Setting the volume per atom of GdZn (CsCl type) by adjusting the pressure

Using r2SCAN in VASP, I searched for the pressure at which GdZn (CsCl type) has a volume per atom of 22.63 Å³, within 0.03 Å³. Runs were only possible at 0, 0.5, 1 and 1.5 GPa, so the answer is limited to those points.

At 0 GPa, the first calculation comes out at 23.00 Å³. So far the result is too high, and pressure lowers the volume per atom. That points to 0.5 GPa, and running it gave 22.80 Å³. A straight line through the last two runs reaches the target at about 0.93 GPa. The nearest available setting is 1 GPa, which gives 22.63 Å³. Close enough: the result is within tolerance, and three runs were needed in total.